# Finding the strain along [0001] under uniaxial stress at which WMoTe2S2 (P-6m2) has a given transverse strain

The task is to find the strain along [0001] under uniaxial stress at which WMoTe2S2 (P-6m2) has a transverse strain of -0.050 %. A deviation of 0.006 % is allowed. Each run is a calculation with PBE+D3(BJ), done in GPAW 26.7.0. Only the following settings can be computed: -1, -0.5, +0.5 and +1 %.

First, a run at -1 %. This gives 0.064 %. We have a value that is too high. It is known that a crystal that is stretched in one direction usually shrinks across it. This points to +0.5 % as the next setting. That run gives -0.031 %.

Draw a straight line through the last two results. It meets the target near +0.80 %. We run at +1 %, the closest setting. The result is -0.054 %. That is within the tolerance, and no further run is needed.